The question was at which biaxial strain in the (100) plane the volume per atom of Ti2SiGe (Pmma) reaches 17.754 Å³, within 0.040 Å³. We answered it with PBEsol calculations in VASP 6.6.1. The possible settings were 0, +1.5, +3 and +4.5 %, and runs were restricted to these.

A first run was made at 0 % and gave 16.928 Å³. Because stretching a crystal usually gives it more volume and the last result was too low, the next setting followed directly: +3 %. Its run gave 17.444 Å³. Drawing a straight line through the last two results put the target near +4.8 %. The closest setting we could use was +4.5 %. It gave 17.738 Å³. This was within the tolerance, so the search ended after three runs.

Below, the runs described so far are listed in the order they were carried out.

<table>
<tr><th>strain (%)</th><th>volume per atom (Å³)</th></tr>
<tr><td>0</td><td>16.928</td></tr>
<tr><td>3</td><td>17.444</td></tr>
<tr><td>4.5</td><td>17.738</td></tr>
</table>